Among 10 crystals of space group C2/m, the one with a mean nearest-neighbour distance of 1.8921 Å, within 0.0400 Å, is sought. Candidates are calculated one after another with PBEsol, using Quantum ESPRESSO. The table below lists each candidate together with its mean atomic mass, which is already known.

```
candidate,mean atomic mass (u)
Pb6SeS5,123.5
Pb4TeSe3,149.2
HfNb,135.7
HfTiN2,63.6
Cr5Te8,98.5
CrPtO2,69.8
Mn3Zn2O8,32.6
YScIn2N4,52.4
CsYNi4As4,75.6
Li5NbO5,18.9
```

For crystals of space group C2/m, a higher mean atomic mass has in earlier results usually been accompanied by a larger mean nearest-neighbour distance. The next candidate was selected accordingly.

HfNb is calculated first and gives 2.8479 Å. Since the result is too high, Mn3Zn2O8 is chosen next for its lower mean atomic mass of 32.6 u. Its calculated value is 1.8844 Å. As the result lies within the tolerance, the search ended with this crystal.